This search varies the share of Mo replaced by Ta for Ti2Mo5 (Fmmm). The target is a distance to the site's neighbours of 2.769 Å, give or take 0.002 Å. The calculations use EAM in LAMMPS. We can run at 0, 5, 10 and 20 %. No other settings are possible.

The search begins with a run at 0 %, which gives 2.752 Å.

The first run at an extreme setting gave a value that was too low. This leaves settings on one side only. We therefore try 5 %. The result is 2.759 Å.

The last two runs, joined by a straight line, hit the target near 12.1 %. The closest available setting is 10 %, which gives 2.769 Å.

The result lies within the tolerance. No further runs are needed.